Searching crystals that contain bromine for a target refractive index

The search is among 11 crystals that contain bromine. The target is a refractive index of 1.84, within 0.03. Calculations are made singly, with PBEsol in VASP. The minimum direct gap of each candidate is known from earlier calculations. The values are listed below.

| candidate | structure | minimum direct gap (eV) |
|---|---|---|
| Rb4Br3Cl | Im-3m | 4.2 |
| Cs2IBr | P4/mmm | 4.0 |
| K2HBrO | P2_1/m | 3.6 |
| Ca2PBr | R-3m | 1.7 |
| Cs2IBr | Heusler | 4.1 |
| Sr2PBr | R-3m | 1.5 |
| Rb2IBr | P4/mmm | 3.9 |
| Na4BrCl3 | Pm-3m | 4.7 |
| LaBrCl2 | Pm | 3.7 |
| CsMgBr3 | P6_3/mmc | 4.1 |
| NaLiBr2 | P4/mmm | 4.4 |

For crystals that contain bromine, earlier results indicate that a larger minimum direct gap mostly goes with a lower refractive index. The candidates are chosen with this in mind. First, Rb4Br3Cl is calculated. The result is 1.71. The result is too low. A smaller minimum direct gap is therefore sought. LaBrCl2 is chosen (3.7 eV), and it gives 2.04. From a straight line through the last two results, about 4.0 eV is expected for the minimum direct gap. Cs2IBr (P4/mmm) is nearest among those left, with 4.0 eV. It gives 1.83. This is the crystal that was looked for, and the search ends.